I search for the pressure that gives Sr2TiO4 (I4/mmm) a density of 5.4 g/cm³, within 0.1 g/cm³. The runs use PBE in GPAW 26.7.0. The available runs cover 0, 5, 10 and 15 GPa, with nothing in between.

I start at 0 GPa and get 4.9 g/cm³. So far the value comes out too low. I choose 5 GPa next because pressure raises the density, and it gives 5.1 g/cm³. That is the right direction, but not yet far enough. At 10 GPa, further on, I get 5.2 g/cm³. Since the last step goes the right way without getting there, I try 15 GPa, further on, and get 5.4 g/cm³. This meets the target 5.4 g/cm³ within the tolerance, so no further runs are needed.